Question: which of the 16 crystals that contain sulfur has an effective electron mass of 0.55 mₑ, within 0.02 mₑ? I calculate the effective electron mass with r2SCAN+D3(BJ) in VASP, one candidate at a time. I did not relax the structures with the method used for these numbers. They were relaxed with PBE+D3(BJ) first.

I collect the band gap of each candidate from earlier calculations in the table below.

| candidate | band gap (eV) |
|---|---|
| GeSnS4 (P2/m) | 1.089 |
| Sb4Se5S (Pmn2_1) | 1.015 |
| GaInS2 (R3m) | 1.374 |
| Bi2S3 (Pnma) | 1.464 |
| GaInSeS (P6_3mc) | 0.998 |
| GaInSeS (R3m) | 1.186 |
| ZnPS3 (C2/m) | 2.586 |
| GaInS2 (P3m1) | 1.376 |
| Al4Te2SeS (P31m) | 1.149 |
| SnS2 (CdI2 type) | 1.529 |
| In4Te2SeS (Cm) | 0.498 |
| In4TeSe2S (Cm) | 0.642 |
| Na4SrS2F2 (P4/mmm) | 2.112 |
| BiSbSe2S (R3m) | 0.533 |
| Ga4Tl4Se5S3 (P3m1) | 0.347 |
| Ga3InSeS3 (P3m1) | 1.563 |

I go by a trend from earlier results for crystals that contain sulfur: the ones with a larger band gap mostly also have a larger effective electron mass.

The first crystal I calculate is In4Te2SeS, with an effective electron mass of 0.10 mₑ. The result is too low. Next is Na4SrS2F2, with a band gap of 2.112 eV, which is larger. It gives 0.54 mₑ. It matches 0.55 mₑ within the tolerance, so this is the crystal I wanted.